# Finding the pressure at which InCu2 (P6_3/mmc) reaches a target lattice parameter a

We look for the pressure that brings the lattice parameter a of InCu2 (P6_3/mmc) to 4.372 Å (tolerance 0.005 Å), using PET-OMat-S in UPET. Runs are possible only at 0, 2.5, 5 and 7.5 GPa.

Starting at 0 GPa, the calculation returns 4.447 Å. The current result is too high. It is known that pressure usually shortens the lattice parameters. This points to 2.5 GPa, which gives 4.414 Å. By a straight line through the two latest runs, the target falls at about 5.7 GPa. The closest setting, 5 GPa, yields 4.384 Å. The last step helped but did not go far enough. We push on to 7.5 GPa, which gives 4.357 Å. No setting reaches 4.372 Å within the tolerance. 5 GPa and 7.5 GPa are neighbours, and their results bracket the target, but neither lies within the tolerance. The closest is 5 GPa, with 4.384 Å. A straight line between the two results reaches 4.372 Å at about 6.1 GPa.